For GaAl3N4 (Pm-3m), the minimum direct gap depends on the pressure. Runs with LDA (VWN) in FLEUR find the pressure that gives 1.94 eV, within 0.02 eV. Before these calculations, the structures had been relaxed with PBEsol. Only the settings 0, 3, 6, 9 and 12 GPa can be computed.

Run 1 is at 12 GPa. It gives 2.21 eV. Run 1 was at an end of the available range. The value was too high. The search continues on the one remaining side. Setting 6 GPa gives 2.03 eV. From the last two runs, a straight line puts the target at about 3.0 GPa. At 3 GPa, the closest setting, the run gives 1.94 eV. The result is close enough to the target. No further run is needed.